The maximum atomic spin moment of 9 crystals that contain palladium is calculated one by one with PBE (FLEUR MaX-R8.1) until one reaches 3.723 μB within 0.080 μB. Known values of density of states near the Fermi level from previous calculations, per candidate:

| candidate | DOS within 0.2 eV of the Fermi level (states/eV per atom) |
|---|---|
| CoNiPd2 (Cm) | 1.2 |
| MnNi4PdPt2 (Pmm2) | 1.3 |
| Co2Pd (I4/mmm) | 0.9 |
| CoNi2Pd (P4/mmm) | 1.2 |
| Mn5Pd3Pt2 (P2/m) | 0.4 |
| MnFe3CoPd3 (P-4m2) | 0.6 |
| CoPd (P-3m1) | 0.9 |
| CoNiPd (I4mm) | 1.1 |
| MnPd (NiAs type) | 0.7 |

Earlier results for crystals that contain palladium show that a higher density of states near the Fermi level mostly goes with a smaller maximum atomic spin moment. This guides the choice of candidates here. The first candidate, CoNi2Pd, gives 1.874 μB. This is too low, so the next candidate has a lower density of states near the Fermi level: MnFe3CoPd3, with 0.6 states/eV per atom. It gives 3.777 μB. That meets the target of 3.723 μB, so this crystal is the one looked for. Stopped after two runs.